For RuO4 (P-43n), which pressure gives a minimum direct gap of 3.696 eV, to within 0.009 eV? Calculations with HSE06@PBE, run in GPAW, will tell us. The crystal structures had been relaxed with r2SCAN+D3(BJ) before these calculations were carried out. Calculations are possible at 0, 0.5, 1 and 2 GPa, but not at any setting in between.

We start at 0 GPa, which gives 3.712 eV. At the extreme setting the value is too high. With no setting further out to try, the search has to continue on the opposite side, and 0.5 GPa is the next candidate. Its result is 3.667 eV. Although 3.696 eV falls between the results for 0 GPa and 0.5 GPa, neither is close enough, and there is no setting between them to try. We therefore report 0 GPa, at 3.712 eV, as the closest. Interpolating linearly between the two suggests the target would be reached at about 0.18 GPa.